**Solution sheet: entropy at 298 K of crystals that contain lithium**

Among 10 crystals that contain lithium, which one has an entropy at 298 K of 26 J/(K·mol of atoms), within 1 J/(K·mol of atoms)? Calculations with PBEsol in Quantum ESPRESSO check one candidate at a time.

Earlier calculations provide the volume per atom. The table shows it for each candidate.

```
candidate           volume per atom (Å³)
Li2InRh (F-43m)                     15.0
LiAu3 (Cu3Au type)                  15.8
LiBeP (P4/nmm)                      12.7
LiMg (CsCl type)                    19.9
LiNO3 (R-3c)                         9.4
LiNbO3 (R-3)                        11.0
Li4SeS (P4/mmm)                     16.3
NaLi3Te2 (Pn-3m)                    25.1
Li2Al2SiGe (P-4m2)                  17.3
Li3AgBr4 (Pm-3m)                    21.2
```

Earlier results for crystals that contain lithium show that a larger volume per atom mostly goes with a higher entropy at 298 K. We use this to choose. Start with LiAu3. The result is 39 J/(K·mol of atoms). The result is above the target. We pick a crystal with a smaller volume per atom. This is LiNO3, at 9.4 Å³. It gives 17 J/(K·mol of atoms). The last two results give a straight line. The target lies at a volume per atom of about 12.0 Å³. Of the candidates left, LiBeP is closest (12.7 Å³). It gives 18 J/(K·mol of atoms). Below the target. The next candidate, Li2InRh, has a larger volume per atom of 15.0 Å³. It gives 29 J/(K·mol of atoms). Result: no crystal found. The runs so far and the search rule place the volume per atom between 12.7 Å³ and 15.0 Å³. No untried candidate lies in that range. The closest value came from Li2InRh, with 29 J/(K·mol of atoms).